We have 8 crystals that contain cobalt and want one whose mean nearest-neighbour distance is 2.521 Å, plus or minus 0.020 Å. One candidate at a time, we calculate it with MACE-MPA-0 in MACE. The table gives the mean atomic mass for each candidate, which we have already.

```
candidate	mean atomic mass (u)
Fe3CoB4 (Pmn2_1)	33.7
FeCo2S4 (spinel)	43.1
CeCoSi (P4/nmm)	75.7
CaCo2Ge2 (I4/mmm)	60.6
Zn3CoF8 (C2/m)	33.9
Al10Co3PtRh (Pm)	49.6
Al3CoIr2 (P-3m1)	87.4
Co7Ni2 (P-31m)	58.9
```

Among crystals that contain cobalt, a higher mean atomic mass has mostly gone with a larger mean nearest-neighbour distance in earlier results, so we can use the mean atomic mass as a guide.

So we try Al10Co3PtRh first, and the mean nearest-neighbour distance is 2.439 Å. The result is below the target, so we pick a crystal with a higher mean atomic mass, namely CaCo2Ge2 at 60.6 u, and get 2.494 Å. Too low. We go to a higher mean atomic mass and take CeCoSi, whose mean atomic mass is 75.7 u. That gives 2.556 Å. Think of it as an interval on the number line, from 60.6 u to 75.7 u. That's where the mean atomic mass ought to be, given the results and the rule behind the search. Every untried candidate lies outside it. The nearest point we actually reached is CaCo2Ge2, at 2.494 Å, so the search ends there.